## Finding the biaxial strain in the (110) plane that gives GaN (rock salt) a target volume per atom

The task is to find the biaxial strain in the (110) plane at which GaN (rock salt) has a volume per atom of 9.12 Å³, to within 0.02 Å³. The volume per atom is calculated with HSE06 in the unnamed code. We are restricted to runs at -1.5, -0.75, 0, +0.75 and +1.5 %.

We start at -0.75 %. The result is 9.21 Å³. The value so far is too high. Since stretching a crystal usually gives it more volume, the next setting to try is -1.5 %, which gives 9.11 Å³. The run at -1.5 % gives 9.11 Å³, within the allowed range around 9.12 Å³. So the answer is -1.5 %, found in two runs.